Calculations with PET-OMAD-S in UPET 0.3.1 serve to determine the strain along [1-100] under uniaxial stress at which MoSi2 (P6_222) reaches a mean nearest-neighbour distance of 2.5478 Å, within 0.0005 Å. Calculations can be carried out only at the following settings: 0, +0.8, +1.6 and +2.4 %.

Starting at 0 %, the result is 2.5512 Å. With the first run at the end of the available range and its result too high, all remaining candidates lie on one side. +1.6 % is tried next and gives 2.5442 Å. The last two runs, joined by a straight line, put the target near +0.78 %. +0.8 % is the closest available setting and gives 2.5478 Å. The search is complete, since this value is within the tolerance.